## Search among crystals of space group I-4 for a set Debye temperature

The aim is to find, among 14 crystals of space group I-4, one with a Debye temperature of 183.0 K to within 10.0 K. Each candidate is calculated in turn with r2SCAN in GPAW 26.7.0. Below is the volume per atom of each candidate, as obtained in earlier calculations.

```
candidate,volume per atom (Å³)
GaCuHg2Te4,31.087
AlCdCuHgSe4,25.174
Be2GeSnP4,18.725
GeSnS4,26.356
NaGa2AgSe4,25.816
In2CdS4,26.043
Ga4SiGeSe2,23.559
LiGaHg2Te4,32.451
ZnAlCdAgS4,21.721
ZnCu2SiS4,18.000
NaSrLiGeS4,22.338
GaAuHg2Te4,32.712
Mg2SiGeP4,21.499
ZnBeGaCuS4,17.769
```

In earlier results for crystals of space group I-4, the volume per atom and the Debye temperature mostly moved in opposite directions, with a larger volume per atom matching a lower Debye temperature. This informs which candidate comes next.

1. First, Mg2SiGeP4: the result is 442.2 K.
2. The result exceeds the target. We move to a larger volume per atom and take GaAuHg2Te4 (32.712 Å³), which yields 155.5 K.
3. The straight line through the last two results reaches the target at a volume per atom of about 31.636 Å³. Next is GaCuHg2Te4, whose volume per atom of 31.087 Å³ is nearest, and the result is 176.9 K.

The result is close enough to 183.0 K, and this crystal completes the search.